We look for a crystal with a minimum direct gap of 2.67 eV, allowing 0.08 eV. There are 12 candidates, all crystals of space group P4/nmm. The calculations use rVV10 in the unnamed code, one candidate at a time.

Each candidate has a known formation energy from earlier calculations. See the table.

<table>
<tr><th>candidate</th><th>formation energy (eV/atom)</th></tr>
<tr><td>SnO</td><td>-1.441</td></tr>
<tr><td>CdSnO2</td><td>-1.156</td></tr>
<tr><td>SnPbF4</td><td>-2.453</td></tr>
<tr><td>BaSnBr4</td><td>-1.733</td></tr>
<tr><td>Pb2SeS</td><td>-0.630</td></tr>
<tr><td>SrCdPF</td><td>-1.888</td></tr>
<tr><td>CaCdPF</td><td>-1.810</td></tr>
<tr><td>SnPbBr4</td><td>-0.987</td></tr>
<tr><td>ZnGeSn2O4</td><td>-1.302</td></tr>
<tr><td>SrSnBr4</td><td>-1.613</td></tr>
<tr><td>MgSnS2</td><td>-0.841</td></tr>
<tr><td>CdSnBr4</td><td>-0.777</td></tr>
</table>

We choose by formation energy. For crystals of space group P4/nmm, a higher formation energy has mostly gone with a smaller minimum direct gap.

The calculation for SnPbBr4 comes first. It gives a minimum direct gap of 1.57 eV. The result is below the target. We pick a crystal with a lower formation energy. This is SrSnBr4, at -1.613 eV/atom. It gives 2.63 eV. The result meets 2.67 eV. This is the crystal we sought, found after two runs.